For Si2N2O (Cmc2_1), the strain along [001] under uniaxial stress is sought at which the band gap comes to 4.970 eV (within 0.010 eV). The runs use PBEsol in GPAW. Only the settings -1, 0, +1 and +2 % are available for runs.

The search starts at 0 %, which gives 5.116 eV.

This is too high, and one run does not show which way to go. A second run at −1 % gives 5.170 eV.

A linear estimate from the last two runs gives about +2.7 %. The next run uses the nearest setting, +2 %, and gives 4.975 eV.

That is within the tolerance. The search stops here, after three runs.

The runs above, listed in the order in which they were carried out:

| strain (%) | band gap (eV) |
|---|---|
| 0 | 5.116 |
| −1 | 5.170 |
| 2 | 4.975 |